Crystals of space group I4_1/amd screened by mean nearest-neighbour distance

Aim: to find which of 8 crystals of space group I4_1/amd has a mean nearest-neighbour distance of 1.748 Å, within 0.040 Å. The mean nearest-neighbour distance is calculated with SevenNet-0 in SevenNet, one candidate at a time.

Known mean atomic mass of the candidates:

| candidate | mean atomic mass (u) |
|---|---|
| LuAsS4 | 63.0 |
| HfO2 | 70.2 |
| MnCdSe2 | 81.3 |
| LaPO4 | 39.0 |
| SiO2 | 20.0 |
| MnPbSe2 | 105.0 |
| ZrSiSe4 | 72.5 |
| TiSe2 | 68.6 |

Earlier results for crystals of space group I4_1/amd show that those with a higher mean atomic mass mostly have a larger mean nearest-neighbour distance. This guides the choice of candidates.

Candidate 1: MnCdSe2. Result: 2.769 Å. Too high. Moving to a lower mean atomic mass, the search takes SiO2, whose mean atomic mass is 20.0 u, and obtains 1.767 Å. This crystal meets the target of 1.748 Å, which concludes the search after two runs.